Finding the share of Zn replaced by Hg that gives ZnS (zinc blende) a desired mean nearest-neighbour distance

This section seeks the share of Zn replaced by Hg at which ZnS (zinc blende) attains a mean nearest-neighbour distance of 2.523 Å, to within 0.030 Å, using MACE-MPA-0 as implemented in MACE 0.3.16. Calculations are available only at 0, 25, 50, 75 and 100 %, so the answer can be given only in terms of these settings.

The first run, at 75 %, gives 2.461 Å. Since the result is too low and the direction of change is not yet known, a second run is carried out at 50 %, which yields 2.431 Å. Turning back, since the last step went the wrong way, the next run at 100 % gives 2.602 Å. At this point the search stops without success. The results for 75 % and 100 % enclose the target of 2.523 Å, yet these neighbouring settings both miss the tolerance. Of the two, 75 % comes closest with 2.461 Å, and a linear estimate between them puts the target at approximately 86 %.